Here we search 9 crystals of space group P6_3/mmc for a density of 21.9 g/cm³. The tolerance is 0.3 g/cm³. We calculate one candidate after the other with r2SCAN+D3(BJ)-ATM in the unnamed code.

Each candidate comes with a known mean atomic mass, listed here:

```
candidate  mean atomic mass (u)
LaGaAu                    135.2
LiO                        11.5
YCuO2                      46.1
RuSe2                      86.3
LaZnTl                    136.2
W2N3                       81.9
GaTe                       98.7
NbO2                       41.6
Ir3W                      190.1
```

Among crystals of space group P6_3/mmc, a higher mean atomic mass mostly goes with a higher density, according to earlier results. That helps us pick the next candidate.

We start with W2N3. The result is 12.1 g/cm³. The result is too low. We move to a higher mean atomic mass and take Ir3W (190.1 u). It gives 22.0 g/cm³. This is the crystal we were looking for.